### On the choice of biaxial strain in the (001) plane that gives Si3C5 (P-43m) a desired maximum zone-centre phonon frequency without LO shift

For Si3C5 (P-43m), the aim is to find the biaxial strain in the (001) plane at which the maximum zone-centre phonon frequency without LO shift comes to 867.60 cm⁻¹ within 0.70 cm⁻¹. Calculations with SevenNet-l3i5, carried out in SevenNet, settle the matter. At our disposal are runs at the settings -2.25, -1.5, -0.75 and 0 % and at no others, and it is within this set that the answer has to be found.

A first calculation at 0 % yields 852.73 cm⁻¹. Since the first run used a boundary setting and fell short of the target, there was no choice about the direction in which to proceed. The following run, with −0.75 %, gave 857.92 cm⁻¹. On a linear estimate based on the last two runs the target lies at roughly −2.15 %. Of the settings available, −2.25 % comes closest, and there the result is 867.15 cm⁻¹. With this value inside the tolerance, the search comes to an end.